Which strain along [001] under uniaxial stress brings the mean nearest-neighbour distance of Mg3SnTe2Se2 (Pmmm) to 2.864 Å, give or take 0.001 Å? The calculations below, done with PBEsol in VASP 6.6.1, settle it. Runs were only possible at 0, +0.75, +1.5 and +2.25 %, so the answer is limited to those points.

A first run at +1.5 % yields 2.869 Å. Given that stretching a crystal usually moves its atoms apart and that the result is too high, 0 % is next. That run returned 2.860 Å. A straight line through the last two runs reaches the target at about +0.67 %. The nearest available setting is +0.75 %, which gives 2.864 Å. With 2.864 Å, the run at +0.75 % meets the target, and the search ends after three runs.